# Screening crystals of space group P4/mmm for a prescribed density of states near the Fermi level

The question to be answered is which of 13 crystals of space group P4/mmm has a density of states near the Fermi level of 0.98 states/eV per atom, within 0.04 states/eV per atom. The density of states near the Fermi level is calculated for one candidate at a time with AM05 in Elk 10.4.9. The crystal structures had been relaxed with PBEsol before these calculations were made. The search is guided by the mean atomic mass, which is known for each candidate and given in the table below.

| candidate | mean atomic mass (u) |
|---|---|
| Hf2NiIr | 151.97 |
| Ti2ZnPt | 89.05 |
| Hf2NiRu | 129.19 |
| CdSnSe2 | 97.27 |
| ScHfCu2 | 87.63 |
| HfW | 181.17 |
| Al2NiCu | 44.05 |
| WMo | 139.90 |
| NiRuGe2 | 76.26 |
| TiNbC2 | 41.20 |
| NiPt | 126.89 |
| HfGeN2 | 69.78 |
| Hf2MnNi | 117.65 |

Earlier results for crystals of space group P4/mmm show a tendency for a higher mean atomic mass to go with a higher density of states near the Fermi level, and this tendency guides the search.

For CdSnSe2, taken first, the density of states near the Fermi level comes out as 0.20 states/eV per atom. Since the result falls short of the target, the next candidate should have a higher mean atomic mass. Hf2NiIr is chosen (151.97 u), and 0.82 states/eV per atom is obtained. If the last two results are joined by a straight line, the target corresponds to a mean atomic mass of roughly 166.09 u. Among those not yet calculated, HfW (181.17 u) is nearest, and the result is 1.00 states/eV per atom. This crystal meets the target within the tolerance, and no further candidates are examined after three runs.